The question was at which biaxial strain in the (001) plane the strain normal to the plane of SiSn (rock salt) came to 0.6 %, within 0.1 %. This was answered by MACE-MPA-0 calculations in MACE. Only the settings -1.5, -0.75, +0.75 and +1.5 % were available for runs.

Started at +0.75 %. Result: -0.3 %. Since the value was too low and a crystal that is stretched in a plane usually gets thinner across it, the setting was moved to -0.75 %. That run gave 0.3 %. From a straight line through the last two points, the target lay at about -1.50 %. At -1.5 %, the nearest available setting, the result was 0.6 %. This result was close enough to the target of 0.6 %, within the tolerance, and the search was finished.